# Ga4Se3S (P3m1): determination of the biaxial strain in the (0001) plane that yields a target effective hole mass

The biaxial strain in the (0001) plane at which the effective hole mass of Ga4Se3S (P3m1) equals 0.303 mₑ within 0.005 mₑ is sought. Calculations are carried out with PBE+D3(BJ) in VASP. Runs are possible at the following settings only: -2, -1, 0, +1 and +2 %.

The search is started at 0 %, where 0.262 mₑ is found. The result is too low, and one run does not show which way the setting should be changed. A second run is therefore made at +1 %, giving 0.234 mₑ. A linear estimate places the target at about -1.5 %. Since -1 % is the nearest setting available, the next run is made there, with a result of 0.286 mₑ. The last two runs are joined by a straight line, which meets the target at roughly -1.7 %. A run at -2 %, the nearest available setting, yields 0.305 mₑ. This result is accepted as within the tolerance, and the search is concluded.